Cd2AsCl (P3m1): adjusting biaxial strain in the (0001) plane to reach a set maximum zone-centre phonon frequency without LO shift

Runs with PBE in CP2K search for the biaxial strain in the (0001) plane that brings the maximum zone-centre phonon frequency without LO shift of Cd2AsCl (P3m1) to 215.44 cm⁻¹, within 2.00 cm⁻¹. Runs are possible only at -3.6, -2.4, -1.2 and 0 %.

A first calculation at -3.6 % returns 231.61 cm⁻¹. Already at an end of the range, the first run gave a value that is too high. That leaves settings on one side only. Next is -1.2 %, which gives 215.30 cm⁻¹. This lies within the tolerance. Done in two runs. Between the runs, exactly 215.44 cm⁻¹ would fall near -1.22 %.